For 12 crystals of space group Pmmm, a maximum zone-centre phonon frequency without LO shift of 366.9 cm⁻¹ is sought, within 20.0 cm⁻¹. One candidate at a time is calculated, using HSE06 in the unnamed code. For each candidate, mean nearest-neighbour distance has already been calculated. The results are given in the table.

\begin{tabular}{lr}
\hline
candidate & mean nearest-neighbour distance (Å) \\
\hline
NiCuPdSb & 2.65 \\
NiCuPdSn & 2.66 \\
CoCuAgSn & 2.63 \\
ZrTa3C4 & 2.23 \\
InNiCuPd & 2.66 \\
NiCuPd4Sn2 & 2.70 \\
AlNiCuIr & 2.51 \\
Al5Ru & 2.59 \\
Al4CoNi2Rh & 2.48 \\
HfTa3C4 & 2.23 \\
Al4CoNi2Cu & 2.47 \\
Al4CoNi2Ir & 2.48 \\
\hline
\end{tabular}

Among crystals of space group Pmmm, a larger mean nearest-neighbour distance has mostly been found together with a lower maximum zone-centre phonon frequency without LO shift. The choice of candidates is guided by this. The first candidate is Al4CoNi2Rh. Its maximum zone-centre phonon frequency without LO shift comes out as 418.4 cm⁻¹. This is too high. So a crystal with a larger mean nearest-neighbour distance is taken next: AlNiCuIr, with 2.51 Å. It gives 365.9 cm⁻¹. This crystal is accordingly the one looked for, and no further crystals are examined.